Finding a crystal with a set minimum direct gap among crystals of space group P6_3/mmc

Using r2SCAN+D3(BJ) in VASP 6.6.1, calculate the minimum direct gap of 10 crystals of space group P6_3/mmc one by one until one comes to 1.887 eV within 0.200 eV.

Mean nearest-neighbour distance for each candidate, from earlier calculations:

| candidate | mean nearest-neighbour distance (Å) |
|---|---|
| ZrS2 | 2.58 |
| InTe | 2.81 |
| MoSe2 | 2.53 |
| Li2S | 2.45 |
| SnS2 | 2.61 |
| PF5 | 1.56 |
| SiC | 1.77 |
| ScHO2 | 1.43 |
| HBr | 1.94 |
| HfS2 | 2.55 |

For crystals of space group P6_3/mmc, a larger mean nearest-neighbour distance has mostly gone with a smaller minimum direct gap in earlier results. This guides the choice here.

1. First candidate: ScHO2, minimum direct gap 4.655 eV.
2. That is above the target. Moved to a larger mean nearest-neighbour distance with SiC, at 1.77 Å. Result: 1.991 eV.

This crystal meets the target of 1.887 eV. Search ended after two runs.